# Finding the biaxial strain in the (0001) plane that gives LiNbO3 (R-3c) the in-plane stress we want

So, for LiNbO3 (R-3c): which biaxial strain in the (0001) plane brings its in-plane stress to −1.462 GPa, to within 0.300 GPa? We'll work it out with PBE, using VASP. The runs are limited to -1, -0.5, +0.5 and +1 %, with nothing in between.

Our first run is at +0.5 %, and it comes out at 1.318 GPa. We know that more stretching needs more tensile stress. With the current value too high, the sensible next step is −1 %, and that gives −2.829 GPa. The linear estimate from the last two runs puts the target at about −0.51 %. At −0.5 %, the nearest option, we get −1.383 GPa. That lands inside the tolerance around the target of −1.462 GPa, so we stop.